**Finding the strain along [111] under uniaxial stress that gives AlGa3Sb4 (P-43m) a chosen volume per atom**

For AlGa3Sb4 (P-43m), the question is which strain along [111] under uniaxial stress gives a volume per atom of 28.598 Å³ within 0.040 Å³. It is answered with PET-MAD-S 1.6+D3(BJ) calculations, run in UPET. Calculations can be run only at the settings -2.4, -1.2, 0, +1.2 and +2.4 %, so the answer has to be taken from among these values.

Starting at +2.4 %, the calculation gives 29.012 Å³. Here the value is too high, and stretching a crystal usually gives it more volume. This points to 0 % as the next setting, which yields 28.594 Å³. This is close enough to the target to fall within the tolerance, and the search finishes with two runs. An interpolation between the runs places the exact value of 28.598 Å³ at about +0.02 %.